Which of 10 crystals of space group R3m has an effective hole mass of 1.0 mₑ, within 0.1 mₑ? To find out, we calculate the effective hole mass for one candidate after another with optB88-vdW in CP2K 2026.2.

We start from the band gap of each candidate, which earlier calculations provide, as shown in the following table.

| candidate | band gap (eV) |
|---|---|
| YAgI2F2 | 0.64 |
| ScInAsCl | 1.41 |
| SnBiSbTe4 | 0.35 |
| SrPbPI | 1.56 |
| GeSb2Te2S2 | 0.49 |
| Al7Sb2P5 | 0.40 |
| SrPbAsI | 1.39 |
| Al6GaAs6P | 1.32 |
| Cd3PbS4 | 1.18 |
| AlGa4N5 | 1.79 |

For crystals of space group R3m, earlier results suggest that the band gap and the effective hole mass mostly rise together, so those with a larger band gap tend to have a larger effective hole mass. This guides the choice.

A first calculation for YAgI2F2 gives an effective hole mass of 0.7 mₑ.

Below target. The next choice is Cd3PbS4, with a larger band gap of 1.18 eV. Its result is 1.0 mₑ.

This crystal meets the tolerance, and the search closes after two runs.